Among films with (110) faces, a crystal with the right electron affinity

This search aims to find which of 13 films with (110) faces reaches an electron affinity of 0.863 eV, to within 0.100 eV. The calculations use PBE+D3(BJ) in CP2K, one crystal after another. These calculations started from structures already relaxed with PBEsol. What earlier calculations tell us about the band gap of the candidates is summarised in this table.

| candidate | crystal structure | film | band gap (eV) |
|---|---|---|---|
| BaSrBiCl(110) | P4/mmm | 13.2 Å | 0.4 |
| AgGaS2(110) | I-42d | 8.0 Å | 1.8 |
| NaF(110) | rock salt | 6.6 Å | 4.9 |
| MgSiN2(110) | I-42d | 4.9 Å | 2.0 |
| GaCuSe2(110) | I-42d | 4.0 Å | 2.0 |
| LiAgTe(110) | half-Heusler | 4.6 Å | 1.5 |
| BP(110) | zinc blende | 11.2 Å | 0.3 |
| ZnSe2(110) | Pa-3 | 8.8 Å | 0.9 |
| Rb4HCl3(110) | P4/mmm | 12.9 Å | 3.1 |
| LiZnN(110) | half-Heusler | 6.9 Å | 0.5 |
| MgS(110) | rock salt | 9.2 Å | 1.3 |
| GaP(110) | zinc blende | 9.6 Å | 0.9 |
| MgO(110) | rock salt | 16.4 Å | 2.1 |

Past results for films with (110) faces suggest that a larger band gap mostly comes with a smaller electron affinity. The search leans on that tendency when picking candidates.

First in line is MgO(110), with a calculated electron affinity of 2.644 eV. That is too high, so the next candidate should have a larger band gap: Rb4HCl3(110), with 3.1 eV. It gives 0.837 eV. That is within the tolerance, so this crystal is the one the search was looking for, found after two runs.